# BaP2H4O4 (Ccce): setting the band gap by adjusting the strain along [001] under uniaxial stress

You wanted to know what strain along [001] under uniaxial stress brings the band gap of BaP2H4O4 (Ccce) to 8.004 eV, give or take 0.004 eV. I ran evGW0@r2SCAN calculations in VASP to find out. These calculations start from structures relaxed earlier with r2SCAN+D3(BJ). The set-up only allows runs at -1, -0.5, 0 and +1 %, so I can't check any intermediate values.

Starting at 0 %, I obtained 7.984 eV.

Too low, then, though from one point there's no telling which way to go. I therefore did a second run at +1 %, which came out at 7.938 eV.

A straight line through the last two runs reaches the target at about -0.43 %. The nearest available setting is -0.5 %, which gave 8.004 eV.

That falls within the tolerance, so no further runs were needed.